**Choice of the strain along [111] under uniaxial stress for a wanted volume per atom in AlPtMo6 (Pm-3)**

The volume per atom of AlPtMo6 (Pm-3) is to be brought to 15.727 Å³, within 0.004 Å³. The required strain along [111] under uniaxial stress is found by runs with MACE-MPA-0, done in MACE 0.3.16. Runs are possible only at 0, +0.75, +1.5 and +2.25 %.

The search is started at 0 %. The result is 15.668 Å³.

+1.5 % is chosen next. The reason is that the current value is too low and stretching a crystal usually gives it more volume. The run at +1.5 % gives 15.727 Å³.

This is within the tolerance, and the search ends.